## A target formation energy among crystals that contain beryllium

Calculations with MACE-MPA-0+D3(BJ) in MACE are run on 13 crystals that contain beryllium in turn. The aim is a formation energy of -0.6523 eV/atom. The tolerance is 0.0900 eV/atom.

The table below gives the known mean nearest-neighbour distance of each candidate. The values are taken from earlier calculations.

```
candidate,structure,mean nearest-neighbour distance (Å)
CaBeO4,P2_1/c,1.6978
BeS,P-3m1,2.0846
Be2SiGeAsP3,P1,2.1836
Zn3BeCd4Te8,Pm,2.6495
BeS,NiAs type,2.2866
BeCd2HgTe4,Pmm2,2.6403
BeCdTeSe,P3m1,2.4593
Zn2Be3Cd2Te7,R3m,2.5363
BeCdSeS,P3m1,2.2375
Mg2ZnBe2O5,Imm2,1.7642
BeS,wurtzite,2.0981
MgBeO2,P3m1,1.7190
ZnBe3Se3S,R3m,2.1988
```

Among crystals that contain beryllium, a larger mean nearest-neighbour distance mostly goes with a higher formation energy. The search uses this to choose the next candidate.

The search begins with BeS (wurtzite), which gives a formation energy of -1.1353 eV/atom.

The value is too low. BeS (NiAs type) is calculated next, because its mean nearest-neighbour distance of 2.2866 Å is larger. The result is -0.6544 eV/atom.

Its result matches the target of -0.6523 eV/atom within the tolerance. This crystal is the one sought.